# Finding the biaxial strain in the (110) plane that gives FeCo6Pt (P4/mmm) a wanted volume per atom

Calculations with PET-OMat-S in UPET are used to determine the biaxial strain in the (110) plane at which the volume per atom of FeCo6Pt (P4/mmm) comes to 11.76 Å³, within a tolerance of 0.03 Å³. For this question we are restricted to runs at -1.5, -0.75, 0, +0.75 and +1.5 %.

At 0 %, the initial run gives a value of 11.61 Å³.

The result up to this point is too low. It is known that stretching a crystal usually gives it more volume, so the setting has to be shifted accordingly, and with +1.5 % the calculation gives 11.87 Å³.

From the last two points, a straight line hits the target at about +0.87 %. Running at +0.75 %, as close as the settings allow, yields 11.75 Å³.

At +0.75 % we obtain 11.75 Å³, close enough to 11.76 Å³, so the search is complete after three runs.